# Determination of the strain along [001] under uniaxial stress at which Cd2CuAuPb2 (F222) attains a target density

For Cd2CuAuPb2 (F222), the strain along [001] under uniaxial stress giving a density of 10.759 g/cm³, with a tolerance of 0.010 g/cm³, was searched for. The calculations were carried out at the PBE level using SIESTA. Calculations can be performed only at the following settings: -3, -1.5, 0, +1.5 and +3 %.

The first run, at 0 %, gave 10.888 g/cm³. A value that is too high has been obtained up to this point. Since stretching a crystal usually lowers its density, the setting +1.5 % is selected next, and the result is 10.837 g/cm³. Drawing a straight line through the last two points yields about +3.8 % for the target. The next run was therefore performed at +3 %, giving 10.762 g/cm³. This lies within the tolerance, and the search is ended.